Control of the electron affinity of CdTe (zinc blende) by way of the thickness of a film with (110) faces

The task is to determine the thickness of a film with (110) faces that brings the electron affinity of CdTe (zinc blende) to 3.43 eV ± 0.01 eV, by calculations with HSE06@PBE in GPAW. The structures used here are those obtained by relaxation with PBEsol. Calculations are available only at 6.9, 9.2, 11.5 and 13.8 Å.

The first run, at 9.2 Å, gives 3.53 eV.

The value is above the target, but the direction of change is not yet known. At 11.5 Å, a second run gives 3.61 eV.

As the previous step went in the wrong direction, the next run is made on the other side, at 6.9 Å. It gives 3.43 eV.

This meets the tolerance. The search is complete.